The task was to determine the share of La replaced by Y that brings the lattice parameter c of LaCd (CsCl type) to 6.80 Å within 0.02 Å. I used r2SCAN in VASP 6.6.1 for this. Runs are possible only at the following settings: 0, 33.3, 66.7 and 100 %.

A first run at 100 % gave a value of 6.47 Å.
66.7 % was tried next, because the first run, made at the end of the range of settings, gave a value that was too low and left candidates on one side only. It gave 6.60 Å.
A linear estimate based on the last two runs gives about 15 %, so I took the nearest available setting, 0 %. It gave 6.80 Å.
As this is within the tolerance, no further runs were needed. The search took three runs in total.